For AuPdSn8 (C222), the pressure is adjusted until the mean nearest-neighbour distance comes to 2.80 Å, within 0.01 Å. The mean nearest-neighbour distance is calculated with PBE in GPAW. Runs are available only at 0, 2, 4 and 8 GPa.

The first run, at 0 GPa, gives 2.84 Å. So far the result is too high. Because pressure usually brings the atoms closer together, the search moved to 2 GPa. That run gave 2.82 Å. The last two runs, joined by a straight line, point to about 4.0 GPa. The next run is at 4 GPa, the nearest setting. It gives 2.80 Å. This value lies close enough to the target of 2.80 Å. The search is complete.